Which pressure brings the change in volume per atom of TiTaMoC3 (P3m1) to −3.420 %, within 0.200 %? PBEsol calculations in GPAW give the answer. Settings are limited to 4, 8, 12 and 16 GPa.

The first run, at 4 GPa, gives −1.210 %. Because the first run already sits at the end of the available range and its result is too high, the search continues on the one remaining side with 8 GPa, which yields −2.349 %. The linear estimate from the last two runs is about 11.8 GPa, so the next run is at 12 GPa, the nearest setting: −3.424 %. The result is within tolerance, which ends the search after three runs.

Below are all runs from this page, in the order they were made.

```json
[
  {"pressure (GPa)": 4, "change in volume (%)": -1.210},
  {"pressure (GPa)": 8, "change in volume (%)": -2.349},
  {"pressure (GPa)": 12, "change in volume (%)": -3.424}
]
```